Which of these 10 crystals that contain potassium reaches a minimum direct gap of 2.3 eV, to within 0.1 eV? Candidates were calculated one by one, PBE+U in GPAW 26.7.0. The structures had been relaxed with PBE beforehand.

The mean atomic mass of each candidate is already known:

| candidate | mean atomic mass (u) |
|---|---|
| Rb3K3Ag2O2 (P-4m2) | 62.14 |
| K3Cr2AgO8 (P-3m1) | 32.65 |
| KSbP2O8 (R-3) | 29.23 |
| K3NaCr2O8 (P-3m1) | 26.59 |
| Rb3K3Au2O2 (P-4m2) | 79.96 |
| Rb3K3Cu2O2 (P-4m2) | 53.28 |
| KV2SbO8 (R-3) | 32.56 |
| K3LiCr2O8 (P-3m1) | 25.44 |
| KTaO3 (Cmcm) | 53.61 |
| K3Cr2CuO8 (P-3m1) | 29.49 |

In crystals that contain potassium, the mean atomic mass and minimum direct gap have mostly moved in opposite directions in earlier results: a higher mean atomic mass, a smaller minimum direct gap. That is used to pick the next candidate.

KV2SbO8 first: 2.9 eV. Too high. Moving to a higher mean atomic mass, I ran K3Cr2AgO8 (mean atomic mass 32.65 u) and got 2.6 eV. Above target, so the next candidate has a higher mean atomic mass: Rb3K3Cu2O2 at 53.28 u. It gives 0.3 eV. Result after three runs: no hit. Based on the values so far and the search rule, the crystal being sought should have a mean atomic mass between 32.65 u and 53.28 u, but none of the untried candidates falls in that range. Closest was K3Cr2AgO8 at 2.6 eV.